Question: at which share of Sb replaced by P does the volume per atom of In2SbAs (P3m1) come to 30.45 Å³, within 0.30 Å³? I answer it with PBEsol calculations in the unnamed plane-wave code. The available settings are 0, 33.3, 66.7 and 100 %, and nothing in between.

I start at 66.7 %. It gives 28.15 Å³. The value is too low, and one run gives no direction. Second run at 0 %: 31.34 Å³. From a straight line through the last two runs: about 19 %. Next run at 33.3 %, the closest I can use. Result: 29.69 Å³. I found no setting within the tolerance. Between the neighbours 0 % and 33.3 % the result passes 30.45 Å³, at about 18 % if I draw a straight line. The nearer of the two is 33.3 %, with 29.69 Å³.